## The band gap of crystals of space group P4_2/mnm: a search for a given value

To identify which of 13 crystals of space group P4_2/mnm reaches a band gap of 4.2 eV within 0.2 eV, the band gap is calculated candidate by candidate with HSE06 as implemented in VASP. The calculations were carried out on structures that had already been relaxed with r2SCAN.

For all candidates the mean atomic mass is available beforehand, as given below.

```
candidate	mean atomic mass (u)
BiO2	80.3
Ge	72.6
HfO2	70.2
NiF2	32.2
SiC	20.0
PbO2	79.7
GaN	41.9
MgS	28.2
Ga3Os	99.8
ZnSe	72.2
GaSb	95.7
Ga3Ru	77.6
MgTe	76.0
```

The choice of candidates was guided by earlier results for crystals of space group P4_2/mnm, according to which those with a higher mean atomic mass mostly show a smaller band gap.

The first crystal examined is Ga3Ru, and its band gap is 0.8 eV.

This result is too low, so a crystal with a lower mean atomic mass is taken next: NiF2, with a mean atomic mass of 32.2 u. It gives 6.0 eV.

A straight-line estimate through the latest two results gives a mean atomic mass of about 47.9 u. Of the candidates not yet calculated, GaN lies nearest, at 41.9 u, and yields 3.2 eV.

No further crystal was identified. From the results obtained so far and the rule used to guide the search, the desired crystal is expected to have a mean atomic mass between 32.2 u and 41.9 u, yet none of the remaining candidates falls in this interval. The closest value was found for GaN, at 3.2 eV.